The question was which of 9 crystals of space group P4/mmm had a volume per atom of 10.803 Å³, within 0.500 Å³. It was answered by PBE calculations in VASP 6.6.1, one candidate after another.

The mean atomic mass was available for all candidates before the search and is shown in the following table.

```
candidate     mean atomic mass (u)
Lu5Fe15C4                       73
LuTiAl2O6                       37
Cs2CdPbBr5Cl                   102
LiInO2                          38
Zn5NiCu4                        64
LuInN2                          79
AlCd3                           91
Sc2PBrCl2                       45
CaRuTeO2                        60
```

Earlier results for crystals of space group P4/mmm showed that those with a higher mean atomic mass mostly had a larger volume per atom. This guided the choice of candidates. The search began with LuTiAl2O6, whose volume per atom came out as 9.747 Å³. This was too low, so a crystal with a higher mean atomic mass came next: LiInO2, with a mean atomic mass of 38 u. It gave 10.622 Å³. This crystal satisfied the target within the tolerance, and no further candidates were checked.